Using GFN1-xTB in tblite, we search for the biaxial strain in the (0001) plane at which the volume per atom of GaAlAs2 (R3m) comes to 22.35 Å³, allowing a deviation of 0.04 Å³. The calculations cover only the settings -2.4, -1.6, -0.8 and 0 %.

The search opens with a run at −2.4 %. It yields 22.09 Å³.

The value so far is too low. Since stretching a crystal usually gives it more volume, the next run moves to −0.8 %, which gives 22.58 Å³.

The last two runs, joined by a straight line, point to roughly −1.55 %. We choose −1.6 %, the nearest available setting, and find 22.33 Å³.

The result is close enough to the target of 22.35 Å³, so no further run is needed.